### Locating a chosen minimum direct gap among crystals of space group C2

This section searches 12 crystals of space group C2 for a crystal with a minimum direct gap of 2.14 eV, to within 0.20 eV. Each candidate in turn is calculated in GPAW 26.7.0 with HSE06@PBE. Geometries were taken from an earlier relaxation with PBEsol.

Each candidate's mean atomic mass is known beforehand and appears in the table below.

| candidate | mean atomic mass (u) |
|---|---|
| ZnAl2Te2Se2 | 76 |
| TeSe | 103 |
| K2Hg3Ge2S8 | 72 |
| BaSrGa4Te8 | 109 |
| Te8S | 117 |
| Li4YTaO6 | 33 |
| Ga3In2P5 | 59 |
| SiO2 | 20 |
| Si4C | 25 |
| Si5Ge6Pb | 65 |
| LaYSi2O7 | 36 |
| Si6Ge7Sn | 57 |

For crystals of space group C2, earlier results link a higher mean atomic mass to a smaller minimum direct gap in most cases. The choice of the next candidate follows this rule.

We begin with BaSrGa4Te8, which gives 1.26 eV.

Since the value falls short of the target, the search moves to TeSe, whose mean atomic mass of 103 u is lower. Its result is 0.51 eV.

Contrary to the rule of thumb, TeSe lies further from the target than the previous candidate. The mean atomic mass alone does not decide the outcome, and the search goes on. With the last value too low, ZnAl2Te2Se2 is taken next, as its mean atomic mass (76 u) is lower. The calculation yields 2.21 eV.

That matches the target of 2.14 eV within the tolerance, so this is the crystal that was looked for.